It was to be determined at which biaxial strain in the (001) plane the band gap of Sc2Al3InN6 (Cm) comes to 1.784 eV within 0.006 eV. Calculations were performed with SIESTA at the PBEsol level. All structures had been relaxed previously, using r2SCAN. Only the settings -4.5, -3, -1.5 and 0 % can be used for the runs.

A first calculation was made at 0 %, yielding 1.670 eV. A value below the target was obtained in the first run, which used a setting at one end of the range. The search is therefore continued on the one remaining side, with -1.5 %. The result is 1.674 eV. The target was approached but not reached. The setting was therefore advanced to -3 %, which gave 1.684 eV. The previous change proved too small. Proceeding in the same direction, a run at -4.5 % was carried out and yielded 1.782 eV. This lies within the tolerance, and the search is ended.

A record of the runs, in the order in which they were made, is given below.

| strain (%) | band gap (eV) |
|---|---|
| 0 | 1.670 |
| -1.5 | 1.674 |
| -3 | 1.684 |
| -4.5 | 1.782 |